# Finding a crystal with a wanted transverse speed of sound among crystals that contain tellurium

Which of these 10 crystals that contain tellurium reaches a transverse speed of sound of 1.749 km/s, to within 0.030 km/s? To find out, we run SevenNet-l3i5 calculations in SevenNet 0.13.0, one crystal after another. The table below lists the mean atomic mass of each candidate, which is already known.

```
candidate      structure  mean atomic mass (u)
Al3GaTeSeS2           P1                  52.7
Cd4TeSeS2           P3m1                  90.0
Mg3PbTe2Se2           Pm                  86.7
ZnGaInTe4            I-4                 108.6
Na6Te2ClO8F        Fm-3m                  32.0
ZnTe              P6_422                  96.5
ZnCd4HgTe3Se3         Cm                 111.3
Zn4TeSeS2           P3m1                  66.5
Zn3TeSe2            Imm2                  80.3
Mg4TeSeS2             Cm                  46.0
```

The search draws on a trend seen in earlier results for crystals that contain tellurium: a higher mean atomic mass mostly comes with a lower transverse speed of sound.

The first candidate is Al3GaTeSeS2, and its transverse speed of sound comes out at 2.122 km/s. We need to come down, so we try Mg3PbTe2Se2, whose mean atomic mass of 86.7 u is higher. The calculation gives 1.164 km/s. From the last two results, a linear estimate gives a mean atomic mass of about 65.9 u. Zn4TeSeS2, at 66.5 u, is the closest remaining candidate, and the calculation gives 1.973 km/s. Going by a straight line through the last two points, the target should sit at a mean atomic mass of about 72.1 u. The best match still available is Zn3TeSe2, with 80.3 u. Its result is 1.941 km/s. The search ends here without a match. Based on the results so far and the rule that guided the search, the wanted crystal should have a mean atomic mass between 80.3 u and 86.7 u, but none of the untried candidates falls in that range. The closest result came from Zn3TeSe2, at 1.941 km/s.